Solving for the strain along [100] under uniaxial stress at which CoPtSiGe (Pmc2_1) reaches a target density

The target is a density of 10.26 g/cm³ for CoPtSiGe (Pmc2_1), within 0.01 g/cm³. The setting to vary is the strain along [100] under uniaxial stress. Each run uses SevenNet-l3i5 in SevenNet. Only the following settings can be computed: -4.5, -3, -1.5 and 0 %.

The first run is at -1.5 %. It gives 10.29 g/cm³.

The value so far is too high. We know that stretching a crystal usually lowers its density. The next setting is therefore 0 %. It gives 10.26 g/cm³.

This matches the target of 10.26 g/cm³ within the tolerance. The search ends after two runs.